Which share of Al replaced by Sn yields the wanted lattice parameter a in AlAs (zinc blende)

The goal is the share of Al replaced by Sn at which AlAs (zinc blende) has a lattice parameter a of 5.735 Å, to within 0.007 Å. Each run uses r2SCAN in VASP 6.6.1. Only 0, 6.25, 12.5 and 25 % are open to calculation.

The first run, at 25 %, gives 5.815 Å. The result is too high, and the first run sat at the edge of the range. So only one direction is left. Running 12.5 % gives 5.738 Å. So 12.5 % is the answer. It gives 5.738 Å, within tolerance.